## Minimum direct gap of HgI (I4/mmm) as a function of pressure

This search seeks the pressure at which the minimum direct gap of HgI (I4/mmm) equals 2.407 eV within 0.020 eV, computed with G0W0@PBE in VASP. All crystal structures had been relaxed with r2SCAN+D3(BJ) prior to these calculations. Calculations are available only at 0, 1, 2 and 3 GPa.

The first run, at 0 GPa, gives 2.727 eV. An end setting was tried first, and its result exceeded the target. Settings on one side are left, so 1 GPa is run next, yielding 2.542 eV. A straight line through the last two runs reaches the target at about 1.7 GPa. The nearest available setting, 2 GPa, gives 2.418 eV. This satisfies the tolerance, and the search is complete after three runs.